For SnS2 (single layer), the biaxial strain in its plane is to be found at which the effective hole mass comes to 0.515 mₑ ± 0.010 mₑ. Each setting is calculated with PBE in VASP. Within this protocol, a run can be made at each of 0, +1, +2 and +4 %, and at no setting outside this list.

We begin at +1 %, which yields 0.489 mₑ. The result falls short of the target. With only one run the direction is unclear, so +2 % is tried as a second point and gives 0.513 mₑ. The deviation from the target is now within the tolerance. The search therefore ends after two runs.